FeGe (P2_13): thickness of a film with (001) faces needed for a given net spin moment per atom

At which thickness of a film with (001) faces does the net spin moment per atom of FeGe (P2_13) reach 1.216 μB, within 0.010 μB? r2SCAN calculations in the unnamed code answer this. All crystal structures are those relaxed with PBEsol before the present runs. Calculations are available only at 4.6, 6.9, 9.2 and 11.5 Å.

At 11.5 Å, the starting point, the result is 0.933 μB. A value below the target at the end of the range leaves only one direction open. The run with 9.2 Å comes next and gives 0.996 μB.

Continuing in the same direction, the run at 4.6 Å gives 1.209 μB. The result meets the target of 1.216 μB within the tolerance. The search is complete.